Question: which biaxial strain in the (100) plane gives TiVSi4 (F222) a strain normal to the plane of 0.4 %, to within 0.1 %? Runs with ABINIT 10.8.3 at the PBEsol level settle it. Runs are available only at -2, -1, +1 and +2 %.

At +2 %, the starting value is -0.7 %.

-1 % is run next, because the value is too low and a crystal that is stretched in a plane usually gets thinner across it. It gives 0.4 %. The result is within tolerance, which ends the search after two runs.